This memo describes a search among 12 crystals of space group R-3m for one with a maximum zone-centre phonon frequency without LO shift of 713.09 cm⁻¹, within 30.00 cm⁻¹. Candidates are calculated one by one with PET-MAD-S 1.6 in UPET. The table below lists the mean nearest-neighbour distance of each candidate, as known from earlier calculations.

```
candidate  mean nearest-neighbour distance (Å)
SrMgSe2                                  2.877
Bi4TeSe3                                 3.081
SnPb6Se7                                 3.078
ScGaN2                                   2.163
KYF4                                     2.298
Sr3Bi2O8                                 2.088
CuBiH4                                   1.847
SiGe5N8                                  1.900
KLuF4                                    2.262
Sc2Nb2CN3                                2.209
Mg6As3P                                  2.613
LiSbTe2                                  3.029
```

Earlier results for crystals of space group R-3m show that those with a larger mean nearest-neighbour distance mostly have a lower maximum zone-centre phonon frequency without LO shift. This guides the choice of the next candidate.

1. A first calculation, for SiGe5N8, gives 871.16 cm⁻¹.
2. Since the result exceeds the target, the next candidate should have a larger mean nearest-neighbour distance. This is Sr3Bi2O8 (2.088 Å), which gives 720.17 cm⁻¹.

The search is therefore complete, with this crystal as the result after two runs.